Using PBE in CP2K 2026.2, candidates among 11 crystals that contain tin are calculated one by one until one has a formation energy within 0.1000 eV/atom of -2.7329 eV/atom.

The volume per atom of each candidate is known from earlier calculations:

```
candidate,structure,volume per atom (Å³)
ZrHf2Sn3N8,C2/m,13.73
HfSnPb2O6,Amm2,14.39
Au2SnS3,Cc,32.94
BaSrMnSnO6,P3m1,15.57
ZrSiSnO6,P2,20.73
Sr3Ti2SnO9,Cmmm,12.92
Sr2SnS4,Ama2,28.26
GeSnSb4Te8,Cm,35.11
SiGe2Sn,Pm,25.77
Si3Ge3SnC,Amm2,19.22
CsYSn2O6,I-42m,14.33
```

Since earlier results for crystals that contain tin mostly pair a larger volume per atom with a higher formation energy, this trend directs the search.

Candidate one, ZrHf2Sn3N8, has a formation energy of -0.6314 eV/atom. That is too high, so a crystal with a smaller volume per atom comes next: Sr3Ti2SnO9, with a volume per atom of 12.92 Å³. It gives -2.7741 eV/atom. Here the crystal meets the target of -2.7329 eV/atom, and no further candidates need checking.